Calculations with PBEsol in GPAW 26.7.0 are used to find the biaxial strain in the (0001) plane that brings the minimum direct gap of SiC (wurtzite) to 3.642 eV within 0.010 eV. Calculations are available only at the following settings: -0.75, 0, +0.75 and +1.5 %.

The search begins at 0 %, which gives 3.841 eV. The value is too high, and one run alone does not indicate the direction of change. A second run at +0.75 % gives 3.743 eV. Drawing a straight line through the two most recent results gives an estimate of about +1.52 %. At +1.5 %, the nearest setting available, the value is 3.644 eV. This is within the tolerance of the target, and the search ends.